### The Poisson's ratio of AlInAs2 (R3m) as a function of biaxial strain in the (0001) plane, with a search for a target value

At which biaxial strain in the (0001) plane does the Poisson's ratio of AlInAs2 (R3m) reach 0.2610, within 0.0020? I answer this with PBEsol calculations in Quantum ESPRESSO. I could only run the calculations at -1, 0, +1 and +2 %.

Starting at -1 %, I get 0.2938.

At the extreme setting used first, the computed value is too high. The remaining settings lie on a single side, and +1 % is taken next. It gives 0.2717.

Drawing a straight line through the last two results, I expect the target at about +2.0 %. At +2 %, the nearest setting, I get 0.2598.

This falls within the tolerance, so I ended the search.